### Finding the pressure that gives FeNi3 (R-3m) the wanted lattice parameter a

For FeNi3 (R-3m), I look for the pressure that brings the lattice parameter a to 2.428 Å, with a tolerance of 0.004 Å. Each run is a SevenNet-0 calculation in SevenNet. For this question, I am limited to 0, 3, 6, 9 and 12 GPa.

I start with a run at 0 GPa and obtain 2.490 Å. My result is too high at this point. Since pressure usually shortens the lattice parameters, the next setting should be 6 GPa. It gives 2.446 Å. The linear estimate from the last two runs puts the target at about 8.5 GPa. The nearest setting I can use is 9 GPa, and there I get 2.430 Å. That is close enough to the target of 2.428 Å, and I stop after three runs.